# Finding the pressure that gives In2Ge2O7 (C2/m) a chosen lattice parameter b

The aim here is to find the pressure at which the lattice parameter b of In2Ge2O7 (C2/m) reaches 8.5431 Å, to within 0.0200 Å. This was done with calculations using PET-OMat-S in UPET. Because the available runs cover just 0, 3, 6 and 12 GPa, the question can only be answered to the resolution of these settings.

At 3 GPa, the first calculation gives 8.8778 Å. It is known that pressure usually shortens the lattice parameters. As the result up to this point was too high, this pointed towards 12 GPa, which gave 8.5555 Å. This is close enough to 8.5431 Å to meet the tolerance, and so the search ended.